## Search over pressure for a target density of MoB (I4_1/amd)

For MoB (I4_1/amd), the pressure is sought at which the density equals 8.74 g/cm³ to within 0.01 g/cm³. The runs were made in VASP 6.6.1 with r2SCAN. Calculations can be carried out only at the following settings: 0, 2, 4 and 6 GPa.

A first run was made at 4 GPa, giving 8.69 g/cm³.

Because pressure raises the density, a value that is too low indicates on which side the next setting should lie. The run is therefore made with 6 GPa. It gives 8.74 g/cm³. The result lies within the tolerance of the target, and no further runs are made. In total, two runs were required.